### Locating the biaxial strain in the (0001) plane that yields a desired density for GaIn3O6 (R3)

Using Quantum ESPRESSO 7.5 with PBEsol, we search for the biaxial strain in the (0001) plane that brings the density of GaIn3O6 (R3) to 7.15 g/cm³ within 0.01 g/cm³. Only the settings -1.5, -0.75, 0, +0.75 and +1.5 % are admissible for the calculations.

A first calculation at +1.5 % returns 7.04 g/cm³.

The value obtained so far is too low. It is known that stretching a crystal usually lowers its density, so the search moves to 0 % and obtains 7.15 g/cm³. The result is close enough to the target of 7.15 g/cm³, so no further runs are needed.